Which of 11 crystals that contain yttrium has a c-axis Drude plasma energy of 3.8 eV, within 0.2 eV? The c-axis Drude plasma energy is calculated with PBEsol in the unnamed code, one candidate at a time.

Each candidate's volume per atom, known from earlier calculations, is given in the following table.

| candidate | volume per atom (Å³) |
|---|---|
| YRu2Si2 (I4/mmm) | 16.3 |
| YC2 (P6/mmm) | 9.7 |
| Y3Zn2Au (P4/mmm) | 21.9 |
| YAgSn (P6_3mc) | 22.9 |
| Y2Sc2O (P4/mmm) | 20.8 |
| Y3Zn2Cu (P4/mmm) | 21.2 |
| Y3Mg2Zn (P-3m1) | 24.8 |
| Y3Sb2S (P-3m1) | 25.7 |
| Y3Zn2Pd (P4/mmm) | 21.4 |
| Y2C (R-3m) | 22.3 |
| Y3Zn2Ag (P4/mmm) | 22.1 |

Earlier results for crystals that contain yttrium show that those with a larger volume per atom mostly have a lower c-axis Drude plasma energy, and this guides the choice.

Y3Zn2Ag is the first candidate. Its c-axis Drude plasma energy is 2.8 eV.

Since the result is too low, Y2Sc2O is chosen for its smaller volume per atom (20.8 Å³). It gives 3.7 eV.

This is within the tolerance of the target, so this crystal is the one sought.